At which thickness of a film with (110) faces does the ionisation energy of InN (zinc blende) come to 5.25 eV, within 0.01 eV? PBE+D3(BJ) calculations in GPAW were used to find out. Before these calculations, all structures were relaxed with PBE. The calculations could be set up at 3.6, 7.1, 10.7 and 14.3 Å and at no other settings.

Run one was done at 3.6 Å and gave 5.44 eV. Since the first run was already at the limit of the range and gave too high a value, the remaining settings all lay in one direction. 10.7 Å was selected next. Result: 5.19 eV. Since the results at 3.6 Å and 10.7 Å bracketed the target, the next run was at 7.1 Å, between them. This gave 5.26 eV. That value lay within the tolerance, and the search was closed.